Locating a prescribed maximum atomic spin moment within crystals of three elements

We seek, among 10 crystals of three elements, a crystal whose maximum atomic spin moment is 2.5 μB, to within 0.1 μB. Candidates are calculated one after another with PBEsol in ABINIT 10.8.3. The crystal structures had been relaxed beforehand with a different method, PBE. For each candidate, the density of states near the Fermi level is already known from previous calculations. The table below shows these values.

```
candidate     structure  DOS within 0.2 eV of the Fermi level (states/eV per atom)
TiFeP      half-Heusler                                                        1.6
TiVP2              Imm2                                                        0.9
FeNiB2             Amm2                                                        0.4
MnFeSn4            I422                                                        0.6
TiFeSb     half-Heusler                                                        1.8
CoBC              P-6m2                                                        1.0
MnRuSn4            I422                                                        0.5
NbCo6Mo           P-6m2                                                        1.0
TiFeSn     half-Heusler                                                        1.1
CrCoGe2            P2_1                                                        0.8
```

Among crystals of three elements, a higher density of states near the Fermi level has in earlier results mostly gone together with a smaller maximum atomic spin moment. The search draws on this tendency. The first candidate is NbCo6Mo. Its maximum atomic spin moment comes out as 0.2 μB. The value lies below the target. A lower density of states near the Fermi level is called for, and MnRuSn4, at 0.5 states/eV per atom, gives 2.8 μB. By a linear estimate from the last two results, the target corresponds to a density of states near the Fermi level near 0.6 states/eV per atom. The closest remaining candidate is MnFeSn4 (0.6 states/eV per atom), which yields 2.5 μB. The result falls within the tolerance around the target. This crystal is therefore the one looked for, found after three runs.